This search covers 13 crystals of space group I-4m2. It seeks a mean nearest-neighbour distance of 2.359 Å (tolerance 0.040 Å) and calculates it with PET-OMat-S in UPET for one candidate at a time.

Already available for all candidates is the mean atomic mass:

```
candidate,mean atomic mass (u)
AlB2N3,15.1
Zn5SeS4,53.4
Al2AgAsSe2,65.8
LiLaNb2O7,40.3
HfSeSN2,63.5
LaEuP2O8,40.1
SrLiGaP2,45.2
Ge2Sn3C,85.6
SrMnAuAs2,97.9
Ge2SnPb2C,115.1
Si2SnC3,35.2
Zn2CdTe3,104.3
Hg5SeS4,121.0
```

The choice is guided by earlier results for crystals of space group I-4m2: where the mean atomic mass is higher, the mean nearest-neighbour distance is mostly larger as well.

Calculated first, Al2AgAsSe2 has a mean nearest-neighbour distance of 2.492 Å.

Too high. Next comes Zn5SeS4, with a lower mean atomic mass of 53.4 u, giving 2.375 Å.

This is the crystal that was sought, and the search ends.